### K2WCl6 (Fm-3m): adjusting share of Cl replaced by Br to reach a required mean nearest-neighbour distance

In this example, runs with PBE in GPAW are made at different settings of share of Cl replaced by Br until the mean nearest-neighbour distance of K2WCl6 (Fm-3m) lies within 0.0090 Å of 2.6510 Å. Only the settings 0, 16.7, 50, 83.3 and 100 % can be computed.

A first calculation at 100 % gives 2.8048 Å.

An extreme setting was used first, and the value it produced is above the target. Because no setting lies further out, the search proceeds inward to 50 %, which gives 2.7031 Å.

A straight line through the last two points puts the target near 24 %. We run at 16.7 %, the nearest available setting, and obtain 2.6552 Å.

This agrees with the target of 2.6510 Å to within the tolerance, which ends the search after three runs.